The question here is which pressure brings the lattice parameter c of Ag3Sn (P-6m2) to 9.0768 Å within 0.0080 Å. It is answered with LDA calculations in VASP 6.6.1. At settings other than 0, 2.5, 5, 7.5 and 10 GPa, no runs could be done.

A first run at 0 GPa results in 9.2481 Å. Up to this point the value was too high. It is known that pressure usually shortens the lattice parameters, so the search moved to 2.5 GPa and obtained 9.1949 Å. A straight line through the last two runs reaches the target at about 8.0 GPa. The nearest available setting is 7.5 GPa, which gives 9.1003 Å. The last step was in the right direction but too short. Continuing to 10 GPa gives 9.0581 Å. No available setting meets the target. The results for 7.5 GPa and 10 GPa enclose 9.0768 Å, yet both lie outside the tolerance. Of these, 10 GPa comes closest with 9.0581 Å. Interpolating in a straight line gives about 8.9 GPa for the setting that would match.

The following table gives every run from this section in the order of calculation.

```
pressure (GPa)   c (Å)
0               9.2481
2.5             9.1949
7.5             9.1003
10              9.0581
```